### The electron affinity of films with (010) faces and the search for a match

The task is to find which of 9 films with (010) faces has an electron affinity of 2.88 eV, give or take 0.08 eV. Each candidate is calculated in turn with rSCAN, using VASP 6.6.1. The atomic positions and cell shapes come from an earlier relaxation with r2SCAN, a different method from the one used for the values themselves.

The table below gives the band gap for each candidate, taken from earlier calculations.

| candidate | crystal structure | film | band gap (eV) |
|---|---|---|---|
| K4HfCS6(010) | Imm2 | 17.0 Å | 1.935 |
| Al4As3P(010) | Cm | 9.9 Å | 2.014 |
| Al3Sb2As(010) | Imm2 | 6.4 Å | 0.417 |
| Si3Sn(010) | Fmm2 | 19.3 Å, H-capped | 0.594 |
| Al4CO4(010) | Cmc2_1 | 8.6 Å | 0.838 |
| Sr3P4(010) | Fdd2 | 12.9 Å | 1.117 |
| ZnHg2Te3(010) | Imm2 | 13.8 Å | 0.891 |
| Sc2Ge2Te4Se(010) | Cm | 11.5 Å | 1.322 |
| Al2GaSb2As(010) | Imm2 | 12.7 Å | 0.720 |

In earlier results for films with (010) faces, the band gap and the electron affinity have mostly moved in opposite directions, so that a larger band gap meant a smaller electron affinity. The search follows this trend.

Starting with Sc2Ge2Te4Se(010), we find an electron affinity of 3.84 eV.

Too high, so we move to a larger band gap. The choice is K4HfCS6(010), whose band gap is 1.935 eV, and its result is 2.90 eV.

The target of 2.88 eV has now been reached closely enough, and this crystal ends the search after two runs.